Search over the strain along [0001] under uniaxial stress for WMo2N3 (P-6m2), target mean nearest-neighbour distance 2.1863 Å, tolerance 0.0008 Å. Method SevenNet-l3i5, program SevenNet. The calculations can be done at -3, -2, -1 and 0 % and at no other settings.

First run at 0 %: 2.1925 Å. Current value: too high. Since stretching a crystal usually moves its atoms apart, the next setting is −1 %. Result: 2.1868 Å. That meets the target: at −1 %, 2.1868 Å, after two runs.